The aim is to find the pressure at which NiCuAgSn (R3m) has a density of 10.04 g/cm³, to within 0.07 g/cm³. Calculations were carried out with MACE-MPA-0 in MACE 0.3.16. Runs can be carried out at 0, 5, 10 and 20 GPa and at no other settings.

The first run, at 20 GPa, gives 10.56 g/cm³. So far the value is too high. It is known that pressure raises the density. The search therefore continues with 10 GPa, and the result is 10.01 g/cm³. The value 10.01 g/cm³ obtained at 10 GPa satisfies the target, so no further runs are required.